## On the minimum direct gap of crystals that contain aluminium and the choice of a crystal with a set value

Which of 15 crystals that contain aluminium comes to a minimum direct gap of 0.842 eV, within 0.100 eV, was determined through successive LAK calculations in VASP, one candidate per run. Before the calculations, the structures were relaxed with PBEsol. The mean atomic mass of each candidate is already known and is listed in the following table.

| candidate | structure | mean atomic mass (u) |
|---|---|---|
| AlGa2InO6 | P-3m1 | 37.72 |
| Al3In2SbAs4 | R3m | 73.20 |
| AlGa2InS6 | Cm | 47.36 |
| Al2SbAs | C222 | 62.66 |
| Sc3AlGa2N6 | Cm | 32.11 |
| AlGaIn2S6 | P-6m2 | 51.87 |
| AlGa2N3 | Imm2 | 34.74 |
| AlGa3P4 | R3m | 45.01 |
| ZnAl2Se4 | I-4 | 62.18 |
| AlGaIn6N8 | P3m1 | 56.11 |
| AlGaAsP | Pmc2_1 | 50.65 |
| Y2ScAlO6 | P-6m2 | 34.57 |
| LaYAl2O6 | R32 | 37.78 |
| YAlO3 | I4/mcm | 32.78 |
| AlGa2Sb2As | Imm2 | 80.81 |

Earlier results for crystals that contain aluminium show that those with a higher mean atomic mass mostly have a smaller minimum direct gap, and this trend guided the choice.

Starting with AlGaIn2S6, the calculation gives a minimum direct gap of 1.285 eV.

Since the value exceeds the target, the next candidate is ZnAl2Se4, whose mean atomic mass is higher at 62.18 u. Its result is 3.369 eV.

Against the general tendency, ZnAl2Se4 lies further from the target, indicating that other factors besides the mean atomic mass play a part. Since the value exceeds the target, the next candidate is AlGa2Sb2As, whose mean atomic mass is higher at 80.81 u. Its result is 0.880 eV.

This crystal is therefore the one that was sought, and the search ended there.